At what pressure does the mean nearest-neighbour distance of AlCoAg2 (P3m1) reach 2.5644 Å, within 0.0040 Å? We answer this with MACE-MPA-0 calculations in MACE 0.3.16. Only a fixed set of settings can be run: 0, 5, 10 and 15 GPa.

At 15 GPa, the first run gives 2.5227 Å.

The last value was too low. Since pressure usually brings the atoms closer together, the right move is toward 10 GPa. The result there is 2.5432 Å.

Using a straight line through the last two runs, we expect the target near 4.8 GPa. The closest setting is 5 GPa, and it gives 2.5672 Å.

That is within the tolerance, so the search stops here.